The question is which of 11 crystals with the Heusler structure has a lattice parameter a of 6.48 Å, within 0.03 Å. The lattice parameter a is calculated with rSCAN in VASP 6.6.1, one candidate at a time. What is known beforehand is the mean atomic mass of each candidate, as given below.

| candidate | mean atomic mass (u) |
|---|---|
| LiGaAg2 | 73.1 |
| Ta2RuW | 161.7 |
| InNi2Sn | 87.7 |
| LiIn2Rh | 84.9 |
| MnCo2Sb | 73.6 |
| LiAl2Ir | 63.3 |
| LiIn2Ir | 107.2 |
| MgCdAg2 | 88.1 |
| MnInCo2 | 71.9 |
| MgInAg2 | 88.7 |
| MgZnAg2 | 76.4 |

Earlier results for crystals with the Heusler structure point to a tendency for the lattice parameter a to be larger when the mean atomic mass is higher, and the search makes use of this.

The calculation for MnInCo2, the first candidate, yields a lattice parameter a of 5.99 Å. The value is too low, which points to a higher mean atomic mass. The next choice, LiIn2Ir at 107.2 u, yields 6.48 Å. With this the result falls inside the tolerance, which identifies the crystal that was looked for.